Picking a candidate from crystals of space group C2 that contain phosphorus with a given formation energy

Out of 10 crystals of space group C2 that contain phosphorus, the goal is one with a formation energy of -0.6531 eV/atom, within 0.0300 eV/atom. Candidates are calculated one after another with PET-MAD-S 1.6+D3(BJ) in UPET 0.3.1.

Earlier calculations give the following volumes per atom for the candidates:

| candidate | volume per atom (Å³) |
|---|---|
| Ga2In2As3P | 24.42 |
| AlGa3In2P6 | 21.66 |
| Ta3NbP4 | 15.50 |
| Al7InAs2P6 | 21.38 |
| Ga2In2SbAs2P | 25.78 |
| Ga2In2Sb3P | 28.79 |
| AlIn7As2P6 | 25.26 |
| Ga3In2P5 | 21.94 |
| Nb4As3P | 16.86 |
| TaNb3P4 | 15.64 |

Looking at earlier results for crystals of space group C2 that contain phosphorus, the ones with a larger volume per atom mostly show a higher formation energy, so the volume per atom serves as a guide in the choice. Starting with Ta3NbP4, the result is -1.0818 eV/atom. Too low. A larger volume per atom should help, so AlGa3In2P6 is next, with a volume per atom of 21.66 Å³, and it gives -0.4845 eV/atom. A straight line through the last two results puts the target at a volume per atom of about 19.92 Å³. Of the remaining candidates, Al7InAs2P6 comes nearest (21.38 Å³), and it gives -0.6352 eV/atom. So this crystal is the one, found after three runs.